Looking for the right surface energy among films that contain sulfur

Out of 11 films that contain sulfur, which one comes to a surface energy of 0.25 J/m², within 0.01 J/m²? We check the candidates one after another with PBEsol in GPAW.

We can start from earlier results, which give the following values of mean nearest-neighbour distance for the candidates.

\begin{tabular}{lrrr}
\hline
candidate & crystal structure & film & mean nearest-neighbour distance (Å) \\
\hline
CdPbSeS(11-20) & R3m & 4.1 Å & 2.57 \\
Cd2PbS3(100) & Imm2 & 8.4 Å & 2.53 \\
Cd2TeS(11-20) & R3m & 6.5 Å & 2.55 \\
Cs2GeCS(11-20) & P-6m2 & 7.1 Å & 2.77 \\
PtS(101) & P4\_2/mmc & 12.1 Å & 2.27 \\
ZnBeTeS(010) & Cm & 5.8 Å & 2.22 \\
NaS(11-20) & P6\_3/mmc & 11.1 Å & 2.47 \\
Ge3Te2S(010) & Cm & 6.1 Å & 2.54 \\
Zn2CdHgS4(010) & Cm & 5.9 Å & 2.32 \\
Ga2SeS(100) & Pmn2\_1 & 3.7 Å & 2.36 \\
Zn4Te2SeS(11-20) & P3m1 & 4.1 Å & 2.39 \\
\hline
\end{tabular}

Past results for films that contain sulfur point the way, since a larger mean nearest-neighbour distance in these crystals has mostly come with a lower surface energy.

1. The first candidate is PtS(101), with a surface energy of 0.90 J/m².
2. That is too high, so the next pick has a larger mean nearest-neighbour distance: CdPbSeS(11-20), at 2.57 Å. It gives 0.25 J/m².

So this is the crystal we set out to find, and it took two runs to get there.